For Zn2Si (antifluorite), the question is which biaxial strain in the (001) plane gives a mean nearest-neighbour distance of 2.529 Å within 0.001 Å. Each run is a PBEsol calculation in GPAW 26.7.0. The entries for this crystal cover -2, -1, 0, +1 and +2 % and no other settings.

A first calculation at 0 % yields 2.517 Å.

The last result is too low. As stretching a crystal usually moves its atoms apart, the next candidate is +2 %, whose run gives 2.529 Å.

This value is close enough to 2.529 Å, so no further runs are needed. Total: two runs.